At which share of Ga replaced by Al does the density of MgGa4CdO8 (F-43m) reach 6.046 g/cm³, within 0.080 g/cm³? Calculations with LDA in VASP are used to find out. Results can be obtained at 0, 25, 50, 75 and 100 %, but not at intermediate settings.

A first calculation at 75 % yields 4.910 g/cm³. This is too low, and one run does not show which direction to take. A second run at 25 % gives 5.673 g/cm³.

A straight line through the last two runs reaches the target at about 1 %. The nearest available setting is 0 %, which gives 6.030 g/cm³. The target was 6.046 g/cm³. This result is within the tolerance, so no further run is needed.